This exercise looks for a formation energy of −2.3082 eV/atom, within 0.0700 eV/atom, among 10 crystals that contain aluminium. Candidates are run one after the other with HSE06 in VASP. Previous calculations provide the mean nearest-neighbour distance of each candidate. The table lists them.

| candidate | structure | mean nearest-neighbour distance (Å) |
|---|---|---|
| Al3GaAg4S8 | C2 | 2.3390 |
| AlGaCu2Se4 | I-4 | 2.4147 |
| Al2Cu | I4/mmm | 2.6458 |
| AlGa3O6 | R3 | 1.9017 |
| NaMg2AlSe4 | I-42m | 2.4915 |
| Zn4AlGaAg2Se8 | Amm2 | 2.4523 |
| AlGaAg2S4 | I-4 | 2.3415 |
| ScAlO3 | R-3c | 1.9113 |
| Al3GaIn6P10 | C2 | 2.4636 |
| AlBiO3 | R3c | 1.9471 |

Within crystals that contain aluminium, earlier results show that the formation energy is mostly higher when the mean nearest-neighbour distance is larger. Candidates are chosen with this in mind. Starting with NaMg2AlSe4, we get −1.2904 eV/atom. Since the value is above the target, the next choice is Al3GaAg4S8, whose mean nearest-neighbour distance is smaller at 2.3390 Å. The result is −0.8267 eV/atom. With Al3GaAg4S8 the result got worse, contrary to the rule of thumb. This shows that the mean nearest-neighbour distance is only a rough guide. We continue. Since the value is above the target, the next choice is AlBiO3, whose mean nearest-neighbour distance is smaller at 1.9471 Å. The result is −2.1344 eV/atom. This is too high, so the next candidate has a smaller mean nearest-neighbour distance: AlGa3O6, with 1.9017 Å. It gives −2.2656 eV/atom. The result matches the target of −2.3082 eV/atom, so this is the crystal sought. The search ends after four runs.